Finding the right minimum direct gap among crystals of three elements

The aim here is to find, among 15 crystals of three elements, one with a minimum direct gap of 3.964 eV to within 0.300 eV. Each candidate is calculated in turn using PBE0@PBE in GPAW. Before these calculations, all structures were relaxed with r2SCAN.

We already know the mean atomic mass of each candidate, collected in the table below.

```json
[
  {"candidate": "CaZn3O4", "structure": "Amm2", "mean atomic mass (u)": 37.53},
  {"candidate": "AlNO4", "structure": "P3_121", "mean atomic mass (u)": 17.50},
  {"candidate": "Si3Ge3N8", "structure": "Imm2", "mean atomic mass (u)": 29.59},
  {"candidate": "Li2SiO3", "structure": "Cmc2_1", "mean atomic mass (u)": 14.99},
  {"candidate": "TaNbO5", "structure": "Cm", "mean atomic mass (u)": 50.55},
  {"candidate": "Rb2HfI6", "structure": "Fm-3m", "mean atomic mass (u)": 123.43},
  {"candidate": "In5As2P3", "structure": "Cm", "mean atomic mass (u)": 81.69},
  {"candidate": "LiInSe2", "structure": "I-42d", "mean atomic mass (u)": 69.93},
  {"candidate": "KClO3", "structure": "P2_1/m", "mean atomic mass (u)": 24.51},
  {"candidate": "AlIn2N3", "structure": "I-4m2", "mean atomic mass (u)": 49.77},
  {"candidate": "K2SnCl6", "structure": "P4/mnc", "mean atomic mass (u)": 45.51},
  {"candidate": "GeSnO4", "structure": "P-42_1m", "mean atomic mass (u)": 42.56},
  {"candidate": "SnSiO4", "structure": "Cc", "mean atomic mass (u)": 35.13},
  {"candidate": "BaZrO3", "structure": "I4/mcm", "mean atomic mass (u)": 55.31},
  {"candidate": "Ga6As5P", "structure": "P3m1", "mean atomic mass (u)": 68.66}
]
```

Earlier work on crystals of three elements suggests a helpful rule for them: where the mean atomic mass is higher, the minimum direct gap is mostly smaller. This guides the choice.

The first candidate is AlIn2N3, with a minimum direct gap of 2.084 eV.

The value falls short, so we move to Si3Ge3N8, with a lower mean atomic mass of 29.59 u, and obtain 4.126 eV.

That settles it: this is the crystal the search set out to find.